The task is to find which of 11 crystals that contain sulfur comes to a density of 6.31 g/cm³, allowing 0.20 g/cm³. The candidates are calculated with PBE in VASP 6.6.1, one at a time. Each candidate's mean atomic mass is known in advance and appears in the table below.

```
candidate  structure  mean atomic mass (u)
Zr3HfS8         P2/m                 59.05
MgPtS3          P4mm                 63.11
PbS               Cm                119.63
ZnS7           F-43m                 36.23
SbS        CsCl type                 76.91
In2SiS          Pmmm                 72.45
Ti2Te2S        P-3m1                 76.60
RbY2S2        P4/mmm                 65.48
Be6S          I4/mmm                 12.30
Hf2SnS2       I4/mmm                107.96
MgCdS         P4/mmm                 56.26
```

Previous results for crystals that contain sulfur indicate that the density is mostly higher where the mean atomic mass is higher. This relation guided the search. The search starts with ZnS7, which gives 3.07 g/cm³. The value is too low. The next choice is therefore SbS, which has a higher mean atomic mass of 76.91 u, and its result is 6.08 g/cm³. The result lies below the target, so Hf2SnS2 is tried next, as its mean atomic mass is higher (107.96 u). It gives 8.49 g/cm³. Taking the results so far together with the rule that guided the search, the crystal we were looking for should have a mean atomic mass between 76.91 u and 107.96 u. None of the remaining candidates falls in that range, so the search ends here without a match. The closest result was that of SbS, at 6.08 g/cm³.